Search among elemental crystals for a target Drude plasma energy

Target: a Drude plasma energy of 6.2 eV (within 0.2 eV) among 11 elemental crystals. Candidates are calculated one at a time with PBEsol using VASP 6.6.1. The table lists the volume per atom of every candidate, taken from earlier calculations.

```
candidate    volume per atom (Å³)
Ag (fcc)                     16.6
Ba (I4/mmm)                  58.0
Fe (bcc)                     10.8
Zr (hcp)                     22.5
Co (fcc)                     10.4
Pb (hcp)                     29.9
Al (fcc)                     16.2
Hf (hcp)                     21.5
Na (bcc)                     35.9
K (fcc)                      71.0
Ti (bcc)                     16.5
```

Earlier results for elemental crystals show that those with a larger volume per atom mostly have a lower Drude plasma energy. This trend guides the choice of candidates, and it applies only to elemental crystals.

The first candidate is K, with a Drude plasma energy of 4.2 eV. The next candidate, Ba, has a smaller volume per atom of 58.0 Å³ and gives 3.0 eV. Contrary to the rule of thumb, Ba moves the result away from the target, which shows that the volume per atom is not the only factor. The search continues. The next candidate, Na, has a smaller volume per atom of 35.9 Å³ and gives 6.1 eV. This crystal is the one sought, and the search ends after three runs.